This study searches 11 crystals with the half-Heusler structure for an elastic constant C44 of 26 GPa within 3 GPa. Each candidate is evaluated in turn with PBEsol as implemented in GPAW.

The candidates are listed below together with their formation energy, as obtained in earlier calculations.

```
candidate  formation energy (eV/atom)
TaFeSb                        −0.3667
LuPdSb                        −1.0787
InAgAu                        −0.0678
VFeSb                         −0.2799
NbRhPb                        −0.1739
HfNiSi                        −0.8450
ZrCoAs                        −0.9431
VIrSi                         −0.6149
ZnCuAs                         0.0248
AlCuRu                         0.2534
MgZnSn                        −0.1240
```

In the case of crystals with the half-Heusler structure, earlier work shows that a higher formation energy is largely associated with a lower elastic constant C44, and the search is steered accordingly.

For the first candidate, TaFeSb, the calculated elastic constant C44 is 83 GPa. As this exceeds the target, a crystal with a higher formation energy is chosen next: AlCuRu, with 0.2534 eV/atom, which gives 17 GPa. The last two results, joined by a straight line, point to a formation energy of about 0.1688 eV/atom. Among the candidates left, ZnCuAs is nearest, with 0.0248 eV/atom, and gives 26 GPa. As this matches the target within the tolerance, the crystal sought has been found and the search terminates.